# Adjusting share of Au replaced by Pd to reach a target density in Au (bcc)

At which share of Au replaced by Pd does the density of Au (bcc) reach 12.462 g/cm³, within 0.400 g/cm³? Calculations with PET-MAD-S 1.6 in UPET 0.3.1 answer the question. Calculations are available only at 0, 25, 50, 75 and 100 %.

At 25 %, the first calculation gives 16.871 g/cm³.

The value is too high, and a single run does not tell which direction to take, so a second run follows at 75 %, giving 13.636 g/cm³.

The last two runs, joined by a straight line, point to about 93 %. The nearest setting on offer is 100 %. It gives 11.742 g/cm³.

The settings 75 % and 100 % are neighbours, and the target of 12.462 g/cm³ lies between their results, yet neither result falls within the tolerance. The closer of the two is 100 %, with 11.742 g/cm³. A straight line between the two results would reach the target at about 90 %.

The table below lists all of these runs in the order in which they were made.

| share replaced (%) | density (g/cm³) |
|---|---|
| 25 | 16.871 |
| 75 | 13.636 |
| 100 | 11.742 |